Calculations with PET-OMat-S in UPET 0.3.1 are used to find, among 15 crystals that contain silver, a crystal whose minimum optical phonon frequency equals 65.6 cm⁻¹ to within 3.0 cm⁻¹. Only one candidate is calculated at a time. The candidates are listed below together with their bulk modulus, taken from earlier calculations.

| candidate | bulk modulus (GPa) |
|---|---|
| AgRhIr2 (P3m1) | 210.6 |
| NiAgPI (R3m) | 60.0 |
| Ni3Ag3Mo2 (Pm) | 138.1 |
| Co2Cu4Ag (C2/m) | 140.2 |
| CuAgHgGeS4 (Ama2) | 53.1 |
| Ag6WSiO8 (R3) | 47.5 |
| AlNiAgPt (Pmmm) | 159.8 |
| NiCu2Ag (P4/mmm) | 141.9 |
| YAg2B2C (I4/mmm) | 128.6 |
| CoCuAg2 (P-6m2) | 117.8 |
| AgAuSn8 (C222) | 49.2 |
| CoAg (WC type) | 124.8 |
| Co2AgIr (P4/mmm) | 175.3 |
| AlGa7Ag4 (Amm2) | 64.3 |
| Al2NiCu2Ag3 (Amm2) | 116.7 |

For crystals that contain silver, a higher bulk modulus has been found in earlier results to go mostly with a higher minimum optical phonon frequency, and the selection was guided accordingly.

A first calculation is performed for NiAgPI and yields a minimum optical phonon frequency of 21.5 cm⁻¹. Since the value is too low, the search moves to a higher bulk modulus. For YAg2B2C, with 128.6 GPa, 28.8 cm⁻¹ is obtained. With the result below the target, AgRhIr2 is selected next for its higher bulk modulus of 210.6 GPa. This yields 63.2 cm⁻¹. For AgRhIr2, the calculated 63.2 cm⁻¹ meets the target of 65.6 cm⁻¹, so no further candidates are calculated.